Calculations with PET-OMat-S in UPET were performed for one candidate at a time, to identify which of 12 crystals with the rock-salt structure that contain sulfur has a density of 5.66 g/cm³ within 0.30 g/cm³.

Each candidate is listed below with its mean atomic mass, which was available before the search.

| candidate | mean atomic mass (u) |
|---|---|
| GeS | 52.34 |
| CdS | 72.23 |
| LuS | 103.52 |
| CaS | 36.07 |
| SrS | 59.84 |
| YS | 60.48 |
| NiS | 45.38 |
| ZnS | 48.72 |
| ScS | 38.51 |
| KS | 35.58 |
| HoS | 98.50 |
| HgS | 116.33 |

For crystals with the rock-salt structure that contain sulfur, earlier results indicate that the density tends to be higher when the mean atomic mass is higher. This was used to select the next candidate. For ScS, the first candidate, the calculated density is 3.59 g/cm³. This is below the target, so a crystal with a higher mean atomic mass was chosen next: SrS, whose mean atomic mass is 59.84 u. It gives 3.57 g/cm³. SrS moved the result away from the target. The mean atomic mass thus does not fully govern the outcome, and the search was continued. To raise the result, a candidate with a higher mean atomic mass was selected: CdS, with 72.23 u. It gives 5.75 g/cm³. This crystal is the one sought, and the search ends after three runs.